Finding the strain along [001] under uniaxial stress that gives NaTaO3 (Pnma) a chosen uniaxial stress

For NaTaO3 (Pnma), which strain along [001] under uniaxial stress gives a uniaxial stress of 2.1 GPa? Within 0.4 GPa is close enough. Calculations with PET-OMat-S in UPET will tell. Only a fixed set of settings is allowed: -2, -1, +1 and +2 %.

The first run is at −1 %. It gives −2.0 GPa. The result so far is too low. Physics gives a guide here: more stretching needs more tensile stress. Following it, we choose +2 % and obtain 4.1 GPa. A straight line through the last two runs reaches the target at about +1.0 %. The nearest setting available is +1 %. It gives 2.0 GPa. The target is met, so the search finishes.